Finding the biaxial strain in the (001) plane that gives Si2CO6 (C2) a target minimum direct gap

The question addressed here is what biaxial strain in the (001) plane gives Si2CO6 (C2) a minimum direct gap of 6.217 eV, to within 0.005 eV. Each step is a calculation with PBEsol, carried out in VASP. The available settings are limited to 0, +0.5, +1 and +1.5 %.

The first run, at 0 %, gives 6.291 eV.

The first run used a setting at one end of the available range, and its value was too high. Only settings on one side therefore remain, and the next is +1 %, which gives 6.219 eV.

This is within the tolerance of the target, so the search ends here.